The transverse speed of sound of ZnS (zinc blende) should come to 2.67 km/s, within 0.07 km/s. The question is which share of Zn replaced by Cd achieves this, and PBEsol calculations in Quantum ESPRESSO settle it. Runs were possible at a fixed set of values, namely 0, 25, 50, 75 and 100 %.

The first run, at 0 %, gives 2.86 km/s. The first result, from an end of the range, was too high. All remaining settings lie on one side of it. The next choice is 50 %. That run returns 2.29 km/s. A straight line through the last two runs reaches the target at about 17 %. The nearest available setting is 25 %, which gives 2.53 km/s. The search stops here with no setting that fits. Neighbouring settings 0 % and 25 % give results on either side of 2.67 km/s. Neither is within the tolerance. Setting 25 % comes closest, with 2.53 km/s. Linear interpolation puts the target at around 14 %.